The question is which of 14 crystals that contain lead has a formation energy of -0.997 eV/atom, within 0.090 eV/atom. The formation energy is calculated for one candidate at a time with revPBE in VASP 6.6.1.

Values of volume per atom, known for each candidate from previous calculations, are summarised in the following table.

| candidate | structure | volume per atom (Å³) |
|---|---|---|
| Sr2HfPbO6 | Fm-3m | 15.2 |
| CdPb3S4 | Pmmm | 26.2 |
| Ge2Sn3Pb | P3m1 | 34.5 |
| Ca2MgGe2Pb | P-4m2 | 29.8 |
| GePb2SeS2 | P3m1 | 26.6 |
| MgPb2SeS2 | P3m1 | 25.4 |
| SnPbBiP | R3m | 36.3 |
| SnPbBiAs | R3m | 37.7 |
| MgNb2Pb3O9 | P-3m1 | 13.8 |
| SnPbBiSb | R3m | 35.8 |
| Cd2PbSe2S | P-3m1 | 25.3 |
| Si3Pb3N8 | R-3m | 12.1 |
| Mg2PbSe2S | P-3m1 | 23.3 |
| SnPb2SeS2 | P3m1 | 28.0 |

For crystals that contain lead, earlier results indicate that the formation energy is mostly higher when the volume per atom is larger. This trend was applied when selecting candidates.

The first candidate is SnPbBiAs, for which 0.131 eV/atom is obtained.

The result is above the target. CdPb3S4, whose volume per atom is smaller (26.2 Å³), is calculated next, and -0.461 eV/atom is obtained.

The linear estimate from the last two results is a volume per atom of about 15.8 Å³. The remaining candidate nearest to that is Sr2HfPbO6, at 15.2 Å³, and it gave -2.338 eV/atom.

Fitting a straight line to the last two results gives a volume per atom of about 23.1 Å³. So Mg2PbSe2S is next, at 23.3 Å³. Its result is -0.961 eV/atom.

With this, the sought crystal is found, and no further candidates were calculated.